Selecting among crystals of space group Cm by formation energy

The search covers 14 crystals of space group Cm, looking for a formation energy of -0.585 eV/atom with a tolerance of 0.100 eV/atom. Each candidate is calculated separately with MACE-MPA-0+D3(BJ) in MACE.

For all candidates, the mean atomic mass is available beforehand:

| candidate | mean atomic mass (u) |
|---|---|
| Bi2I3Br3 | 130 |
| Ga2SiGeO7 | 32 |
| Sc3AlO6 | 26 |
| WMoSe2S2 | 84 |
| Al2In2PN3 | 45 |
| BiSb3Se6 | 105 |
| In8AsP7 | 76 |
| Ga4Te3S | 87 |
| Al2SiGeO7 | 24 |
| W4SeS7 | 87 |
| In2SiGeO7 | 40 |
| Mo3Se2S4 | 64 |
| Ga8Se7S | 71 |
| Ag2HgSiTe3S | 107 |

Earlier results for crystals of space group Cm show that those with a higher mean atomic mass mostly have a higher formation energy, and this guides the choice of candidates. Calculation starts with Ag2HgSiTe3S, whose formation energy comes out at -0.111 eV/atom. This is too high, so a crystal with a lower mean atomic mass is next: Ga4Te3S, with 87 u. It gives -0.406 eV/atom. From a linear estimate, the target should correspond to a mean atomic mass of about 75 u. Next is In8AsP7, whose mean atomic mass of 76 u is nearest to that, giving -0.178 eV/atom. With In8AsP7, the result moved the wrong way, a sign that the mean atomic mass does not determine everything. The search proceeds nonetheless. Since the result exceeds the target, the next choice is Mo3Se2S4, whose mean atomic mass of 64 u is lower. It yields -0.890 eV/atom. Following a straight line through the two latest results, the target lies at a mean atomic mass near 69 u, so Ga8Se7S (71 u), the nearest remaining candidate, is tried and gives -0.616 eV/atom. With this result the crystal sought is found, and no further candidates are examined.